Among 13 films that contain magnesium, which one has a surface energy of 0.43 J/m², within 0.05 J/m²? We calculate the surface energy one candidate at a time with PBE in VASP 6.6.1. Each candidate's mean nearest-neighbour distance is already known from earlier calculations, and the table below lists them:

\begin{tabular}{lrrr}
\hline
candidate & crystal structure & film & mean nearest-neighbour distance (Å) \\
\hline
MgF2(100) & rutile & 11.7 Å & 1.9775 \\
Mg3Bi2(11-20) & P-3m1 & 9.4 Å & 2.9379 \\
Mg2SeS(11-20) & P3m1 & 10.4 Å & 2.4528 \\
Mg3Se2S(11-20) & P3m1 & 6.2 Å & 2.4691 \\
MgSnO3(0001) & R-3 & 14.3 Å & 2.0283 \\
Mg2CuAgAs2(001) & P-4m2 & 13.3 Å & 2.7260 \\
MgZn2O3(010) & Imm2 & 19.6 Å & 1.9693 \\
Li3Mg2(110) & C2/m & 9.1 Å & 2.9163 \\
SrMg2N2(11-20) & P-3m1 & 7.3 Å & 2.1865 \\
MgSiN2(11-20) & P3m1 & 9.3 Å & 1.7746 \\
MgFeB4(11-20) & P6/mmm & 4.5 Å & 1.9090 \\
Mg4TeSe3(11-20) & R3m & 8.7 Å & 2.5659 \\
MgHfN2(110) & I-42d & 3.4 Å & 1.9611 \\
\hline
\end{tabular}

Earlier results for films that contain magnesium show that a larger mean nearest-neighbour distance mostly goes with a lower surface energy, and we use that to pick the next candidate.

The first calculation is for SrMg2N2(11-20), and the result is 1.29 J/m².

We're above the target, so we pick Mg3Bi2(11-20), whose mean nearest-neighbour distance of 2.9379 Å is larger. That gives 0.41 J/m².

This is the one we wanted, and the search ends after two runs.